Finding the biaxial strain in the (001) plane that gives CsRbHf2Cu2N4 (I-42m) a chosen band gap

Using HSEsol in VASP, we look for the biaxial strain in the (001) plane that brings the band gap of CsRbHf2Cu2N4 (I-42m) to 1.07 eV, within 0.01 eV. The crystal structures were relaxed beforehand with PBE, a different method from the one used for these calculations. Calculations are available at 0, +0.5, +1 and +1.5 % and at no other settings.

The first run, at +1 %, gives 1.09 eV. This is too high, and a single run does not show which way to go. So a second run is made at 0 %. It gives 1.22 eV. The last step went the wrong way. So the next run is on the other side, at +1.5 %, and gives 1.04 eV. No available setting meets the tolerance. The neighbouring settings +1 % and +1.5 % give results on either side of 1.07 eV, and of these +1 % comes closest with 1.09 eV. Interpolating linearly between them, the target would be reached at about +1.20 %.

Here is an overview of all the runs, given in the same order as they were made.

```
strain (%)	band gap (eV)
1	1.09
0	1.22
1.5	1.04
```